The aim is to find, among 12 crystals that contain vanadium, a crystal whose density of states near the Fermi level is 0.649 states/eV per atom within 0.020 states/eV per atom. Each candidate is calculated in turn with PBEsol in SIESTA 5.4.2. The structures used here had earlier been relaxed with PBE.

The known mean atomic masses of the candidates are listed below.

| candidate | structure | mean atomic mass (u) |
|---|---|---|
| TaVCN | Pmm2 | 64.48 |
| VMo3P4 | Pmm2 | 57.84 |
| VAu4 | I4/m | 167.76 |
| CaMgV2P4 | P4/mmm | 36.27 |
| Nb2VCN2 | P-3m1 | 46.13 |
| TiVO4 | Cmmm | 27.13 |
| VAg3 | Cu3Au type | 93.64 |
| Sr2VMnO6 | P4/mmm | 37.71 |
| La2TiVO6 | P4/mmm | 47.26 |
| VGaGeC | P3m1 | 51.33 |
| NbVO4 | I-4m2 | 34.64 |
| ScHf2V | Pmm2 | 113.22 |

Earlier results for crystals that contain vanadium show that those with a higher mean atomic mass mostly have a higher density of states near the Fermi level, and this guides the choice.

First up is La2TiVO6, with a result of 0.461 states/eV per atom. That is too low, so a crystal with a higher mean atomic mass comes next: TaVCN, with 64.48 u. It gives 0.662 states/eV per atom. This crystal is the one that was looked for, so the search ends here.